## Which biaxial strain in the (11-20) plane brings YScInN3 (P3m1) to the wanted density?

This report tracks a search: we vary the biaxial strain in the (11-20) plane for YScInN3 (P3m1) until its density reaches 6.60 g/cm³ within 0.01 g/cm³, calculating with PBEsol in GPAW. At present the workflow accepts just the settings -2.4, -1.6, -0.8 and 0 %.

We begin with a run at 0 %, which gives 6.39 g/cm³. The result so far is too low. Since stretching a crystal usually lowers its density, the search moves to -0.8 %, which gives 6.46 g/cm³. The last two runs define a straight line that meets the target at roughly -2.40 %. We take -2.4 %, the nearest available setting, and obtain 6.60 g/cm³. The value is close enough to 6.60 g/cm³, so no further runs follow.